One at a time, candidates from 8 films with (0001) faces are calculated with PBE in Quantum ESPRESSO, until one shows a band gap of 2.1 eV within 0.1 eV. The candidates and their mean nearest-neighbour distance, as found in earlier calculations, are as follows.

| candidate | crystal structure | film | mean nearest-neighbour distance (Å) |
|---|---|---|---|
| Li(0001) | hcp | 7.6 Å | 2.9837 |
| Fe3CoPt(0001) | – | 8 Å, Pt at the surface | 2.4450 |
| LaI3(0001) | P6_3/m | 9.2 Å | 3.2264 |
| Y2O3(0001) | R-3c | 12.7 Å | 2.1898 |
| AlN(0001) | P6_3/mmc | 12.6 Å | 1.9150 |
| LiMg2(0001) | P6_3/mmc | 15.1 Å | 3.0931 |
| In2O3(0001) | R-3c | 9.8 Å | 2.1035 |
| Li3Sb(0001) | P6_3/mmc | 8.3 Å | 2.6596 |

In earlier results for films with (0001) faces, mean nearest-neighbour distance and band gap have mostly moved in opposite directions, a larger mean nearest-neighbour distance going with a smaller band gap. This helps decide which candidate to try.

1. The first candidate is Li3Sb(0001), with a band gap of 1.1 eV.
2. To bring the value up, a crystal with a smaller mean nearest-neighbour distance is chosen: Y2O3(0001), at 2.1898 Å. It gives 2.2 eV.

This crystal is the one that was looked for, so the search ends after two runs.